Search across crystals that contain cadmium for a given minimum direct gap

Among 10 crystals that contain cadmium, we look for one whose minimum direct gap lies within 0.090 eV of 2.151 eV. The calculations use VASP at the r2SCAN level, one candidate at a time. The crystal structures were relaxed beforehand with PBEsol.

Below, the candidates are listed together with their mean atomic mass, which is known beforehand.

| candidate | structure | mean atomic mass (u) |
|---|---|---|
| ZnCdSn2O4 | Pmm2 | 59.90 |
| MgZn2CdO4 | Amm2 | 41.43 |
| CdHgS2 | P-4m2 | 94.28 |
| CdSnO3 | Pnma | 55.82 |
| MgZnCd2S4 | P3m1 | 55.34 |
| Rb2CdSe2O6 | R-3m | 48.84 |
| MgZn2CdSe4 | Cm | 72.92 |
| Zn2CdSe3 | I-4m2 | 80.01 |
| CdO | wurtzite | 64.20 |
| Li2CdGeO4 | C2/m | 32.86 |

Among crystals that contain cadmium, a higher mean atomic mass has mostly gone with a smaller minimum direct gap in earlier results. The search uses this to decide which candidate to try.

First, Rb2CdSe2O6 is calculated, giving 4.696 eV.

The result lies above the target. We therefore move to a higher mean atomic mass and try Zn2CdSe3 (80.01 u), which gives 1.508 eV.

A linear estimate from the last two results suggests a mean atomic mass of roughly 73.72 u. The nearest remaining candidate is MgZn2CdSe4, at 72.92 u, which yields 1.876 eV.

The last two results, joined by a straight line, indicate a mean atomic mass of around 67.62 u. The closest candidate still available is CdO (64.20 u). Its result is 0.151 eV.

Against the rule of thumb, CdO takes the value further from the target. Clearly the mean atomic mass is not all that matters, and the search goes on. Since the value is too low, MgZnCd2S4 is tried next because of its lower mean atomic mass of 55.34 u. Its result is 2.210 eV.

The value is close enough to 2.151 eV, so this is the crystal required.